At which biaxial strain in the (001) plane does the band gap of Mg2ZnCdSeS3 (Cm) reach 3.768 eV, within 0.005 eV? We answer this with PBE0@PBE calculations in GPAW 26.7.0. Before these calculations, the structures were relaxed with r2SCAN. Only the settings -2.4, -1.2, 0, +1.2 and +2.4 % are available, so the search is limited to these values.

Run one is at 0 %. It gives 3.737 eV.

This falls short of the target. A second run at -1.2 % shows how the value responds, giving 3.767 eV.

This meets the target of 3.768 eV within the tolerance. The search is complete.